Among 10 crystals of space group Imma, a crystal with a volume per atom of 11.138 Å³, within 0.300 Å³, is sought. The candidates are calculated individually with PBE in SIESTA. The mean atomic mass of each candidate is already known and is listed below.

| candidate | mean atomic mass (u) |
|---|---|
| HfVRe | 139 |
| LaAlO3 | 43 |
| ZrVRe | 109 |
| ZrTi3N4 | 36 |
| ZrTaMn | 109 |
| YCoCu | 70 |
| Cr2NiO4 | 32 |
| TiVRe | 95 |
| Hf4SiC | 126 |
| Zr2SnN4 | 51 |

In earlier results for crystals of space group Imma, the mean atomic mass and the volume per atom mostly rise together, so that a higher mean atomic mass tends to accompany a larger volume per atom. This informs the choice of candidate.

Calculation begins with Hf4SiC, which gives 19.231 Å³.

The last value being too high, Cr2NiO4 follows, with a lower mean atomic mass of 32 u. It returns 10.263 Å³.

A linear estimate places the target at a mean atomic mass of about 41 u. The closest remaining choice, LaAlO3 with 43 u, returns 11.206 Å³.

This crystal therefore meets the requirement, and the search concludes after three runs.